# Isotropic strain required for a target width of the top valence band in GaP (zinc blende)

The aim is to find the isotropic strain at which GaP (zinc blende) has a width of the top valence band of 3.23 eV, to within 0.02 eV. Calculations were performed with PBEsol using the unnamed plane-wave code. Results exist for the settings -3, -2.5, -2, -1.5, -1, 0, +0.5, +1, +1.5, +2 and +2.5 % only. Intermediate settings were not computed.

A first calculation at +1.5 % gives 3.29 eV.
As the result exceeds the target and its dependence is not yet known, a further run is made at +2.5 %. It gives 3.16 eV.
From the last two points, a linear estimate puts the target at roughly +1.96 %. The nearest setting is +2 %, where the result is 3.23 eV.
The search therefore ends, having required three runs in total.

The following table gives all runs described above, in the order in which they were made.

| strain (%) | top valence band width (eV) |
|---|---|
| 1.5 | 3.29 |
| 2.5 | 3.16 |
| 2 | 3.23 |